Among 9 crystals of space group Immm that contain oxygen, one with a shear modulus of 87.3 GPa, within 2.0 GPa, was sought. Candidates were calculated one after another with SevenNet-0, using SevenNet.

The following table lists the mean nearest-neighbour distance of every candidate, as obtained in earlier calculations.

| candidate | mean nearest-neighbour distance (Å) |
|---|---|
| HfSiSn2O8 | 1.925 |
| TiRu2GeO8 | 1.943 |
| TiSi2SnO8 | 1.841 |
| Hf2TiO6 | 2.134 |
| HfSi2SnO8 | 1.853 |
| ZrSi2SnO8 | 1.854 |
| HfSi2GeO8 | 1.842 |
| SiGe2SnO8 | 1.865 |
| LuTa2AlO8 | 1.975 |

The choice of candidates followed earlier results for crystals of space group Immm that contain oxygen, in which a larger mean nearest-neighbour distance mostly came with a lower shear modulus.

1. The search began with ZrSi2SnO8, which gave 117.5 GPa.
2. Since the value exceeded the target, the next candidate was LuTa2AlO8, with a larger mean nearest-neighbour distance of 1.975 Å. Its result was 86.8 GPa.

As this crystal met the target of 87.3 GPa, it was taken as the result of the search.